Adjustment of strain along [1-100] under uniaxial stress for a prescribed band gap of Zn2SeS (R3m)

At which strain along [1-100] under uniaxial stress does the band gap of Zn2SeS (R3m) reach 1.34 eV, within 0.01 eV? This is determined by calculations with PBE in GPAW. No settings other than 0, +0.75, +1.5 and +2.25 % were considered in the calculations.

The first run, at 0 %, gives 1.36 eV.
A value that was too high was obtained in the first run, which used one of the two extreme settings. The remaining candidates all lay on one side, and +0.75 % was taken next. The result was 1.33 eV.
This value lies within the tolerance, so the search was concluded after two runs.